It was to be found which of 13 crystals of three elements reaches a formation energy of -0.77 eV/atom, within 0.10 eV/atom. For this, the candidates were calculated one at a time with PBEsol, using VASP 6.6.1. Earlier calculations have already provided the mean nearest-neighbour distance of every candidate. These values are listed here:

```
candidate              mean nearest-neighbour distance (Å)
ZrAlAu (half-Heusler)                                 2.71
Rb3Lu2P3 (R-3m)                                       2.92
CsSnI3 (Pnma)                                         3.24
NaVS3 (R3c)                                           2.27
Li3WBr6 (Fm-3m)                                       2.74
ZrTi2O6 (C2)                                          1.82
KIn6Au4 (P-6m2)                                       2.89
La5ScO9 (R3)                                          2.26
CoNi3Si2 (P2_1/m)                                     2.29
Al2Si2O7 (C2/c)                                       1.65
Sc5AlN6 (P-3m1)                                       2.20
Ti3AlN4 (P-43m)                                       1.93
BaAuAs (P6_3/mmc)                                     2.89
```

Among crystals of three elements, earlier results indicate that the formation energy is mostly higher where the mean nearest-neighbour distance is larger. This served as a guide in the search.

First, Al2Si2O7 was calculated, with a result of -2.99 eV/atom. Too low, so the search moved to a larger mean nearest-neighbour distance, choosing ZrAlAu at 2.71 Å. It gave -0.60 eV/atom. Too high a result was obtained, and the next candidate, CoNi3Si2, was picked for its smaller mean nearest-neighbour distance of 2.29 Å. Its result is -0.61 eV/atom. The result exceeded the target, and Sc5AlN6, whose mean nearest-neighbour distance was 2.20 Å, was chosen for its smaller mean nearest-neighbour distance. It gave -1.94 eV/atom. To bring the result up, NaVS3 was taken next, as its mean nearest-neighbour distance of 2.27 Å is larger. It gave -0.75 eV/atom. The target of -0.77 eV/atom is met within the tolerance, so this crystal is the one that was sought.